The mean nearest-neighbour distance of In4Se3S (Pm-3m) should come to 2.600 Å, give or take 0.010 Å. We vary the share of In replaced by Zn and compute the mean nearest-neighbour distance with PBEsol in the unnamed code. We can only run the calculations at 0, 25, 50, 75 and 100 %.

Starting at 25 % yields 2.812 Å. The result is above the target. A single run cannot tell the direction, so the next one is at 50 %. It gives 2.741 Å. A linear estimate from the last two runs points to about 100 %. We run the nearest setting, 100 %, and get 2.606 Å. This is within the tolerance, so the search ends.